At which share of Ti replaced by Zr does the lattice parameter c of TiO2 (I4_1/amd) reach 10.736 Å, within 0.050 Å? Calculations with PBE in GPAW answer this. Calculations can be done at 0, 25, 50, 75 and 100 % and at no other setting.

The search begins at 50 %, with a result of 10.238 Å. With the value too low and the direction unknown after one run, the next run is at 25 %. It yields 10.014 Å. The direction of the last step was wrong. A run on the other side, at 75 %, gives 10.511 Å. A straight line through the last two runs reaches the target at about 98 %. The nearest setting available is 100 %, which gives 10.727 Å. This is within the tolerance, and the search ends.